Among 12 crystals that contain selenium, we look for one with an elastic constant C11 of 48 GPa within 2 GPa, calculating candidates one at a time with PBE+D3 in CP2K. From earlier calculations, the candidates have the following volumes per atom.

\begin{tabular}{lr}
\hline
candidate & volume per atom (Å³) \\
\hline
In2SeS (R3m) & 28.33 \\
HgPbSe2 (R3m) & 32.32 \\
Ga2SeS (P-6m2) & 23.64 \\
Al2SeS (P-6m2) & 23.33 \\
Al2SeS (R3m) & 23.40 \\
BiSbSe3 (R3m) & 28.17 \\
In2SeS (P-3m1) & 28.52 \\
GeSeS (P3m1) & 21.64 \\
Ag2Se (Pn-3m) & 30.17 \\
LiIn2AgSe4 (I-4) & 26.87 \\
ZnCdSe2 (P3m1) & 25.82 \\
Ga2TeSe (R3m) & 28.18 \\
\hline
\end{tabular}

Since earlier results for crystals that contain selenium show that a larger volume per atom mostly goes with a lower elastic constant C11, the choice follows this trend.

First, LiIn2AgSe4 is calculated, giving 51 GPa.

This is too high, so a crystal with a larger volume per atom follows: BiSbSe3 (28.17 Å³), which gives 87 GPa.

The result for BiSbSe3 runs against the rule of thumb and lies further from the target, so more than the volume per atom matters. We continue. Being too high, the result calls for a larger volume per atom. HgPbSe2, with 32.32 Å³, gives 47 GPa.

It is thus the crystal sought, identified after three runs.